Among 8 crystals of space group Pa-3, we look for one with an elastic constant C11 of 268.8 GPa, to within 9.0 GPa. Candidates are calculated one after another with PET-OMAD-S in UPET 0.3.1. The formation energy of every candidate is already known from earlier calculations. The table lists these values.

| candidate | formation energy (eV/atom) |
|---|---|
| PtAs2 | -0.522 |
| InAs | -0.112 |
| RuS2 | -0.715 |
| PtP2 | -0.780 |
| PdAs2 | -0.344 |
| RuTe2 | -0.318 |
| PtSb2 | -0.486 |
| SiAs2 | -0.014 |

The choice of candidate rests on a trend from earlier results for crystals of space group Pa-3. Those with a higher formation energy mostly show a lower elastic constant C11. We start with PdAs2 and obtain 214.9 GPa. The value falls short of the target. A crystal with a lower formation energy is next, PtSb2 with -0.486 eV/atom, and it gives 184.3 GPa. Against the rule of thumb, PtSb2 moved the value away from the target. The formation energy alone does not decide the outcome. To raise the result, we look for a crystal with a lower formation energy. RuS2, at -0.715 eV/atom, gives 397.4 GPa. Linear estimate for the formation energy: about -0.577 eV/atom. The nearest remaining candidate, PtAs2 at -0.522 eV/atom, gives 274.6 GPa. This is the crystal sought. It was found after four runs.